At which biaxial strain in the (100) plane does the in-plane stress of BaSrTi2O6 (P4/mmm) come to 6.6 GPa, within 0.8 GPa? Calculations with revPBE in SIESTA 5.4.2 answer this. Runs are available only at the following settings: -2.4, -1.2, +1.2 and +2.4 %.

The first run, at −2.4 %, gives −8.5 GPa.

So far the result is too low. It is known that more stretching needs more tensile stress, which points the search toward +1.2 %. That run gives 3.5 GPa.

From a straight line through the two latest results, the target should be reached at roughly +2.1 %. At +2.4 %, the nearest setting available, the result is 6.6 GPa.

That is within the tolerance, so the search ends here.